At what pressure does the density of HgTe (zinc blende) come to 9.5 g/cm³, within 0.1 g/cm³? I answered this with r2SCAN calculations in the unnamed code. It should be said that runs could only be carried out at -1, 0, 15 and 22.5 GPa, and no intermediate settings were considered.

I started at 22.5 GPa, which gives 10.1 g/cm³.

It is known that pressure raises the density. As the result up to this point was too high, this pointed towards 15 GPa, which gave 9.5 g/cm³.

The result is within the tolerance of the target, so the search finished after two runs.